### Screening crystals that contain yttrium by formation energy

Using MACE-MPA-0 in MACE, I calculated the formation energy for one candidate at a time, to find which of 16 crystals that contain yttrium reaches −3.099 eV/atom within 0.100 eV/atom. The following table gives the mean nearest-neighbour distance of the candidates, taken from earlier calculations.

```
candidate  structure  mean nearest-neighbour distance (Å)
Y3InO6            R3                                2.218
YGa2N3          Immm                                2.133
YScO3       P6_3/mmc                                2.118
YNbN2          P-6m2                                2.291
LuYBiP           R3m                                2.878
KYSO            P2/m                                2.578
CsYSO           Pmm2                                2.495
YNbO4         Pmc2_1                                2.070
YIr2Si2       I4/mmm                                2.551
Y2InSn5       I4/mmm                                3.318
La5Y3H8O8      P-4m2                                2.348
LiYTeSe         P3m1                                2.890
La2YAlO6        Amm2                                2.137
Y4Bi3Sb        Pm-3m                                3.158
LuYO3            R32                                2.217
Y2Sc2InN5        R3m                                2.345
```

In earlier results for crystals that contain yttrium, the mean nearest-neighbour distances and formation energies mostly rise together, a larger mean nearest-neighbour distance going with a higher formation energy. I used this when choosing among the candidates.

1. The first candidate was La5Y3H8O8, for which the formation energy came out as −2.353 eV/atom.
2. That is too high, so I took a crystal with a smaller mean nearest-neighbour distance next: YNbO4, with a mean nearest-neighbour distance of 2.070 Å. It gave −3.108 eV/atom.

This is the crystal I was looking for, so the search ends here.